Using PET-OMat-S in UPET, we look for the strain along [010] under uniaxial stress at which the uniaxial stress of FeCoB (Cm) equals −2.4 GPa to within 0.4 GPa. We can run the calculation at -1.6, -0.8, +0.8 and +1.6 %, and at no other setting.

The first run, at +0.8 %, gives 2.0 GPa. The result so far is too high, and more stretching needs more tensile stress. On that basis the search continues with −1.6 %, which returns −5.0 GPa. The last two points, joined by a straight line, suggest about −0.71 %. We take the nearest available setting, −0.8 %, which gives −2.5 GPa. The result lies within the tolerance, which completes the search after three runs.